Which of 9 films with (110) faces that contain oxygen has a band gap of 4.48 eV, within 0.10 eV? We calculate the band gap for one candidate at a time with PBEsol in GPAW 26.7.0. The table below gives the mean nearest-neighbour distance for each candidate, as obtained in earlier calculations.

\begin{tabular}{lrrr}
\hline
candidate & crystal structure & film & mean nearest-neighbour distance (Å) \\
\hline
HfSiO4(110) & I4\_1/amd & 9.3 Å & 1.7262 \\
YAsO4(110) & I4\_1/amd & 10.0 Å & 1.8041 \\
TaO2(110) & I4\_1/amd & 4.3 Å & 1.9212 \\
NaNO2(110) & Imm2 & 14.8 Å & 1.5545 \\
Nb2O5(110) & C2/m & 3.7 Å & 1.8229 \\
Ge2N2O(110) & Cmc2\_1 & 14.8 Å & 1.7959 \\
Mg2CdO3(110) & I4/mmm & 8.9 Å & 2.1258 \\
SrO(110) & rock salt & 3.6 Å & 2.2896 \\
CdO(110) & rock salt & 9.9 Å & 2.2708 \\
\hline
\end{tabular}

Among films with (110) faces that contain oxygen, a larger mean nearest-neighbour distance has mostly gone together with a smaller band gap in earlier results. This helps us decide which candidate to try. Mg2CdO3(110) goes first, with a band gap of 1.44 eV. That is too low, so next comes a crystal with a smaller mean nearest-neighbour distance: HfSiO4(110), whose mean nearest-neighbour distance is 1.7262 Å. It gives 4.47 eV. The value agrees with the target within the tolerance, and the search is complete after two runs.